## Biaxial strain in the (0001) plane as a control on the mean nearest-neighbour distance of W2Se3S (P3m1)

We ask at which biaxial strain in the (0001) plane the mean nearest-neighbour distance of W2Se3S (P3m1) reaches 2.5036 Å, within 0.0007 Å, and answer this with PBE+D3(BJ) calculations in VASP 6.6.1. No settings other than -0.75, 0, +0.75 and +1.5 % were considered in the runs.

The search opens with a run at 0 %, which gives 2.4944 Å. The current value is too low, and the physics offers a clear guide here: stretching a crystal usually moves its atoms apart. Following this, the search turns to +0.75 %, where the value is 2.4990 Å. From a linear estimate based on the last two runs, the target should lie near +1.50 %. A run at the nearest available setting, +1.5 %, gives 2.5039 Å. This meets the target of 2.5036 Å within the tolerance, which concludes the search after three runs.